Task: find the biaxial strain in the (001) plane that brings the strain normal to the plane of Si5Sn (I-4m2) to 1.269 % (tolerance 0.200 %). Method: r2SCAN, program: GPAW 26.7.0. The calculations are restricted to the settings -3, -1.5, +1.5 and +3 %.

The search begins at +3 %, where the value is -2.307 %. With the value too low, the next setting is chosen on the side indicated by physics: a crystal that is stretched in a plane usually gets thinner across it. This gives -1.5 %, with the result 1.134 %. The deviation from the target 1.269 % is within the tolerance. The search ends here.